**The density of states near the Fermi level of crystals that contain tantalum and the choice of a candidate**

Here the task is to find, among 10 crystals that contain tantalum, a crystal with a density of states near the Fermi level of 0.34 states/eV per atom, within 0.02 states/eV per atom. The density of states near the Fermi level is calculated in GPAW with PBE, candidate by candidate.

Earlier calculations give the mean nearest-neighbour distance of each candidate, as listed below.

| candidate | mean nearest-neighbour distance (Å) |
|---|---|
| TiTaAlC (R3m) | 2.325 |
| Ti3TaSi2Ge2 (Pmmm) | 2.617 |
| Li2TaTe2 (P-4m2) | 2.777 |
| Ta2Nb (P-3m1) | 2.852 |
| BaCaTa2O6 (I-42m) | 2.185 |
| TaNbW2 (Pmmm) | 2.800 |
| Ta3B2 (P4/mbm) | 2.248 |
| TaNbS5 (Amm2) | 2.392 |
| TaVTe8 (P422) | 2.840 |
| TaVN2 (P3m1) | 1.953 |

For crystals that contain tantalum, previous results indicate that the density of states near the Fermi level is mostly higher where the mean nearest-neighbour distance is larger. The search uses this to select candidates. The calculation for the first candidate, BaCaTa2O6, yields 0.25 states/eV per atom. To raise the value, a crystal with a larger mean nearest-neighbour distance is needed. Ta3B2, with 2.248 Å, gives 0.28 states/eV per atom. By a linear estimate, a mean nearest-neighbour distance of about 2.374 Å should meet the target. Among the remaining crystals, TaNbS5 lies nearest with 2.392 Å. Its result is 0.58 states/eV per atom. A linear estimate from the last two results places the target near a mean nearest-neighbour distance of 2.277 Å. The closest remaining candidate is TiTaAlC, at 2.325 Å, which yields 0.33 states/eV per atom. This crystal is therefore the one sought, and the search ends.